The question is at which share of Ni replaced by Ir the lattice parameter a of NiSi2 (fluorite) reaches 5.68 Å, within 0.01 Å. Calculations with PBEsol in VASP 6.6.1 answer it. Runs can be carried out at 0, 25, 50, 75 and 100 % and at no other settings.

The search starts at 50 %. The result is 5.54 Å. The value so far is too low. The direction of change is not yet known. A run at 75 % is made to find it. It gives 5.60 Å. The direction was right, but the step was too short. We go further, to 100 %. This gives 5.68 Å. The result falls inside the tolerance. The search is complete.